Searching crystals that contain lanthanum for a given elastic constant C11

This entry searches 9 crystals that contain lanthanum for one with an elastic constant C11 of 73 GPa, within 3 GPa. Each candidate is calculated in turn with PET-MAD-S 1.6 in UPET 0.3.1. Earlier calculations already give the mean nearest-neighbour distance for every candidate, as listed here.

```
candidate   structure  mean nearest-neighbour distance (Å)
LaHg        CsCl type                                 3.38
KLaTe2           R-3m                                 3.32
La2Au2GePb       P3m1                                 2.90
NaCaLaCl6        P312                                 2.77
La2Be3Sb4       P-6m2                                 2.58
La2MgCdAg4     P4/mmm                                 3.12
LaMg        CsCl type                                 3.45
LaP         rock salt                                 3.01
LaIn        CsCl type                                 3.41
```

For crystals that contain lanthanum, earlier results point to a simple pattern: the mean nearest-neighbour distance and the elastic constant C11 tend to move in opposite directions. A larger mean nearest-neighbour distance mostly means a lower elastic constant C11, and the choice follows from that.

A first calculation for LaIn yields an elastic constant C11 of 38 GPa. To bring the value up, a crystal with a smaller mean nearest-neighbour distance is needed. LaP, with a mean nearest-neighbour distance of 3.01 Å, gives 183 GPa. A linear estimate based on the last two results gives a mean nearest-neighbour distance of about 3.31 Å. Since KLaTe2 is nearest among those left, at 3.32 Å, it is calculated next and gives 50 GPa. Since the result is below the target, a crystal with a smaller mean nearest-neighbour distance comes next. La2MgCdAg4, at 3.12 Å, gives 63 GPa. Here the search comes to an end. Going by the rule that guided it and the results in hand, the crystal being sought would have a mean nearest-neighbour distance between 3.01 Å and 3.12 Å. None of the candidates still untried falls there. For reference, the closest result was 63 GPa, obtained for La2MgCdAg4.